Among 11 crystals that contain indium, we look for one whose mean nearest-neighbour distance lies within 0.0300 Å of 2.6480 Å. The calculations use ABINIT at the LDA level, one candidate at a time.

The table below gives the known mean atomic mass of every candidate.

```
candidate      structure  mean atomic mass (u)
In3As2N            I-4m2                 84.72
GaInAs2            P-4m2                 83.60
LiInO             P4/mmm                 45.92
GaInN2             I-42d                 53.14
In3P2N             I-4m2                 70.07
GaInN2            Pmn2_1                 53.14
Ga2InSbAs2          P3m1                 87.64
In2O3               R-3c                 55.53
InIrAs      half-Heusler                127.32
ZnGaInTe4            I-4                108.62
ScInN2             I-42d                 46.95
```

Earlier results for crystals that contain indium show that those with a higher mean atomic mass mostly have a larger mean nearest-neighbour distance, and this guides the choice of the next candidate.

We begin with Ga2InSbAs2, which gives 2.5037 Å. The last result is short of the target, so the search moves to ZnGaInTe4, which has a higher mean atomic mass (108.62 u). It returns 2.6414 Å. With this result inside the tolerance, the crystal sought has been found.